The task is to find the biaxial strain in the (0001) plane at which the volume per atom of Fe2Si (P-3m1) reaches 10.61 Å³, within 0.01 Å³. We answer this with TM calculations in VASP 6.6.1. The settings we are able to run are -0.5, 0, +0.5 and +1 %, and no others.

The first setting is 0 %, which gives 10.45 Å³.

We know that stretching a crystal usually gives it more volume. With the current value too low, that points towards +0.5 %, and the run there gives 10.53 Å³.

A straight line through the last two runs reaches the target at about +1.00 %. The nearest setting available is +1 %, which gives 10.60 Å³.

The result lies within the tolerance, which completes the search.